### Crystals that contain zinc: selecting by minimum direct gap

Search among 11 crystals that contain zinc for a minimum direct gap of 2.211 eV, within 0.100 eV. Each minimum direct gap is calculated separately, with AM05 in Quantum ESPRESSO 7.5. Structures: relaxed first with PBE, a separate method.

Candidates and their known mean atomic mass:

| candidate | mean atomic mass (u) |
|---|---|
| Mg3ZnO4 (R-3m) | 25.29 |
| Zn2SeS (P-4m2) | 60.45 |
| CaZnCd2O4 (Pm) | 49.28 |
| Zn5Te3Se2 (I-4m2) | 86.76 |
| MgZnF4 (Cmmm) | 27.61 |
| Zn4TeSe2S (Pm) | 72.39 |
| ZnRh2O4 (spinel) | 47.89 |
| Zn4CdS5 (I-4m2) | 53.42 |
| CaZnPt2F12 (P-1) | 45.22 |
| Mg3ZnSe4 (Cm) | 56.77 |
| Mg3ZnO4 (Pm-3m) | 25.29 |

Earlier results for crystals that contain zinc show a trend. Those with a higher mean atomic mass mostly have a smaller minimum direct gap. This guides the choice.

The search begins with Zn4TeSe2S, whose minimum direct gap is 0.577 eV.

The result is below the target. So the next pick is ZnRh2O4, with a lower mean atomic mass of 47.89 u. It gives 0.760 eV.

Since the result is too low, the next candidate has a lower mean atomic mass. This is Mg3ZnO4 (R-3m), with 25.29 u. Its result: 3.070 eV.

A straight line through the last two results puts the target at a mean atomic mass of about 33.69 u. Of the candidates left, MgZnF4 comes nearest, at 27.61 u. It gives 4.794 eV.

With MgZnF4 the result got worse, not better. So the mean atomic mass is not the whole story. The search continues. Since the result is too high, the next candidate has a higher mean atomic mass. This is CaZnPt2F12, with 45.22 u. Its result: 2.168 eV.

This is the crystal that was sought.